The question addressed was at which pressure the mean nearest-neighbour distance of Ta4WN4Cl4 (P3m1) attains 2.215 Å, within 0.001 Å. It was answered by rev-vdW-DF2 calculations performed with VASP. Only the settings 0, 2, 4 and 6 GPa can be used for the runs.

A first calculation was made at 4 GPa, yielding 2.203 Å. So far the result is too low. It is known that pressure usually brings the atoms closer together. Accordingly, 2 GPa is chosen as the next setting, and 2.209 Å is obtained. The last two results, joined by a straight line, place the target at about 0.0 GPa. At 0 GPa, the nearest setting available, 2.215 Å was obtained. The target of 2.215 Å is thus met within the tolerance, and the search is ended after three runs.